A target band gap among crystals of space group Pm that contain sulfur

Calculations with HSE06@PBE in GPAW 26.7.0 are run on 13 crystals of space group Pm that contain sulfur in turn. The aim is a band gap of 1.452 eV. The tolerance is 0.050 eV. The crystal structures were relaxed beforehand with PBE+D3(BJ). The mean atomic mass of every candidate is already known and is listed below.

| candidate | mean atomic mass (u) |
|---|---|
| Sb2TeSeS | 96 |
| Sb8SeS11 | 70 |
| Mo4Te3S5 | 77 |
| As2SeSBrCl | 63 |
| As4Se2S2Br3Cl | 66 |
| Bi4Sb4Te6SeS5 | 116 |
| AlGa3In4Se5S3 | 74 |
| HfPtSe2S2 | 99 |
| Bi4Te3Se2S | 141 |
| WSeS | 98 |
| Bi4Se5S | 126 |
| Al8Te3Se3S2 | 56 |
| WMo3Te2Se3S3 | 88 |

The choice of candidates is guided by earlier results for crystals of space group Pm that contain sulfur. In these, the band gap is mostly smaller when the mean atomic mass is higher.

The search begins with As2SeSBrCl, which gives a band gap of 1.913 eV. Since the value is too high, the next crystal needs a higher mean atomic mass. WMo3Te2Se3S3 has a mean atomic mass of 88 u. Its calculated value is 1.102 eV. The linear estimate through the last two points is a mean atomic mass of about 77 u. No remaining candidate matches it exactly. Mo4Te3S5 is nearest, at 77 u, and gives 0.677 eV. For Mo4Te3S5, the value went the wrong way. The mean atomic mass alone does not determine the result. The search goes on. Since the value is too low, the next crystal needs a lower mean atomic mass. As4Se2S2Br3Cl has a mean atomic mass of 66 u. Its calculated value is 1.867 eV. The last two results define a straight line in mean atomic mass. This line meets the target near 70 u. Sb8SeS11 is nearest to that, at 70 u, and gives 1.625 eV. The result lies above the target. The search moves to a higher mean atomic mass. The next candidate is AlGa3In4Se5S3, with 74 u. It yields 1.442 eV. This is the crystal the search was looking for. It was found after six runs.